**Mo10Si3Ge3 (Fmm2): volume per atom against strain along [100] under uniaxial stress**

Runs with MACE-MPA-0 in MACE are used to find the strain along [100] under uniaxial stress at which Mo10Si3Ge3 (Fmm2) reaches a volume per atom of 14.42 Å³. A deviation of up to 0.01 Å³ is accepted. We can run at -2.4, -1.6, -0.8 and 0 %. No other settings are possible.

A run at −0.8 % comes first. It gives 14.53 Å³. The current value is too high. The next setting follows from physics, because stretching a crystal usually gives it more volume. We choose −2.4 %. It yields 14.42 Å³. The tolerance is met, so the search ends. It took two runs in total.